The aim is to find, among 10 crystals of the Cu3Au type, one with a minimum optical phonon frequency of 44.2 cm⁻¹, to within 6.0 cm⁻¹. Candidates are calculated one after another with MACE-MPA-0, using MACE 0.3.16. Earlier calculations give the following values of volume per atom for the candidates.

\begin{tabular}{lr}
\hline
candidate & volume per atom (Å³) \\
\hline
MnNi3 & 11.4 \\
MgSn3 & 26.0 \\
NbMo3 & 17.1 \\
FePt3 & 15.0 \\
YSn3 & 26.3 \\
Cs3Sr & 96.0 \\
FePd3 & 14.8 \\
FeNi3 & 11.2 \\
NaPb3 & 29.8 \\
NiW3 & 14.6 \\
\hline
\end{tabular}

The choice is guided by a trend seen earlier for crystals of the Cu3Au type. Those with a larger volume per atom mostly show a lower minimum optical phonon frequency.

1. Candidate 1 is MnNi3. The calculation gives 192.2 cm⁻¹.
2. That is above the target, so the next candidate has a larger volume per atom: Cs3Sr, at 96.0 Å³. It gives 33.2 cm⁻¹.
3. Too low, so a smaller volume per atom is wanted next. NaPb3, with 29.8 Å³, gives 46.8 cm⁻¹.

The result is within the tolerance. This is the crystal we were searching for.